Finding the biaxial strain in the (001) plane that gives AlGaCu2S4 (I-4) the wanted volume per atom

The target is a volume per atom of 18.97 Å³ for AlGaCu2S4 (I-4), within 0.02 Å³, and the setting to be found is the biaxial strain in the (001) plane. All runs use PBE in VASP. Runs are possible at 0, +0.75, +1.5 and +2.25 % and at no other setting.

We start at +1.5 %, which gives 19.21 Å³. The value so far is too high. Since stretching a crystal usually gives it more volume, the next run moves to +0.75 %, which gives 19.10 Å³. A linear estimate from the last two runs puts the target at about −0.14 %. We run the nearest available setting, 0 %, and get 18.98 Å³. That result is close enough to 18.97 Å³, and the search stops.